At which biaxial strain in the (100) plane does the volume per atom of CuAgHgI4 (P222) come to 37.08 Å³, within 0.04 Å³? This is answered with calculations using GFN1-xTB in tblite. At settings other than 0, +0.8, +1.6 and +2.4 %, no runs could be done.

The first run, at 0 %, gives 36.30 Å³.

Up to this point the value was too low. It is known that stretching a crystal usually gives it more volume, so the search moved to +1.6 % and obtained 36.82 Å³.

A straight line through the last two runs reaches the target at about +2.40 %. The nearest available setting is +2.4 %, which gives 37.09 Å³.

The result lies close enough to 37.08 Å³ to count as a match, and the search stopped here.

The following table gives every run from this section in the order of calculation.

<table>
<tr><th>strain (%)</th><th>volume per atom (Å³)</th></tr>
<tr><td>0</td><td>36.30</td></tr>
<tr><td>1.6</td><td>36.82</td></tr>
<tr><td>2.4</td><td>37.09</td></tr>
</table>